We look for a crystal among 9 crystals that contain antimony whose estimated Vickers hardness is 6.5 GPa, to within 0.1 GPa. Each candidate is calculated in turn with r2SCAN, using VASP. The table below gives the volume per atom of the candidates, as obtained in earlier calculations.

```
candidate,structure,volume per atom (Å³)
In4SbAsP2,Pmm2,28.6
In2SbP,P-4m2,30.2
Ga4SbAs3,P-43m,24.2
GaInSbP,R3m,27.2
Al3SbAsP,Imm2,24.1
InAlSb2,R3m,32.3
In6SbAs5,P3m1,29.6
AlBSbP,P3m1,19.5
InAlSb2,P-4m2,32.2
```

For crystals that contain antimony, previous results indicate that the estimated Vickers hardness is mostly lower where the volume per atom is larger. This trend is used to choose candidates. For AlBSbP, the first crystal calculated, the result is 9.7 GPa. Since the value is too high, the next candidate is GaInSbP, with a larger volume per atom of 27.2 Å³. Its result is 5.2 GPa. A straight line through the last two results places the target at a volume per atom of about 25.0 Å³. The closest remaining candidate is Ga4SbAs3 (24.2 Å³), which gives 6.5 GPa. This crystal therefore meets the requirement, which completes the search.